### Tuning the mean nearest-neighbour distance of GaP (zinc blende) through the share of P replaced by N

The aim of this part of the work was to locate the share of P replaced by N for which the mean nearest-neighbour distance of GaP (zinc blende) equals 2.12 Å within a tolerance of 0.01 Å. The calculations were carried out with LDA in CP2K. Since runs are possible only at 0, 25, 50, 75 and 100 %, the answer is restricted to these values.

Starting at 0 %, we obtain 2.34 Å. With the first run at the edge of the range giving too high a value, the search could continue in one direction only, and the run at 50 % then gave 2.09 Å. As the target is bracketed by 0 % and 50 %, we next calculated at 25 %, which lies between them, and found 2.14 Å. The search closed without success. Of the two adjacent settings 25 % and 50 %, whose results enclose the target of 2.12 Å, 25 % comes nearer with 2.14 Å, but still lies outside the tolerance, as does the other. Interpolating linearly between them gives about 35 % for the target.

The table below lists all of the runs described above in the order in which they were performed.

```
share replaced (%)  mean nearest-neighbour distance (Å)
0                                                  2.34
50                                                 2.09
25                                                 2.14
```